The question addressed here is which biaxial strain in the (001) plane yields a strain normal to the plane of -0.62 % for ScAlIn2N4 (P2/m), within 0.10 %. It is answered by PBEsol calculations in VASP. The settings accessible to the calculations are restricted to -2, -1, +1 and +2 %.

The initial run is performed at -1 % and gives 0.55 %.

It is known that a crystal that is stretched in a plane usually gets thinner across it. With the value so far too high, +2 % was therefore calculated next, giving -1.08 %.

Assuming a linear dependence between the last two points, the target would be reached at about +1.2 %. At +1 %, the nearest setting available, -0.55 % is obtained.

This is within the tolerance of the target, -0.62 %, and the search was ended after three runs.

For reference, the full sequence of runs is provided in the table that follows.

| strain (%) | normal strain (%) |
|---|---|
| -1 | 0.55 |
| 2 | -1.08 |
| 1 | -0.55 |